The question here is at which thickness of a film with (100) faces the mean nearest-neighbour distance of GaInN2 (Pmn2_1) reaches 1.9702 Å, within 0.0008 Å. We answer it with PET-OMat-S+D3(BJ) calculations in UPET. You can choose from 5.1, 6.8, 8.5 and 10.2 Å. Other settings cannot be run.

At 5.1 Å, the first calculation comes out at 1.9503 Å.

With the first run at the end of the range already too low, every remaining candidate lies on one side. The workflow picks 8.5 Å and obtains 1.9706 Å.

This meets the target within the tolerance. The search took two runs in total.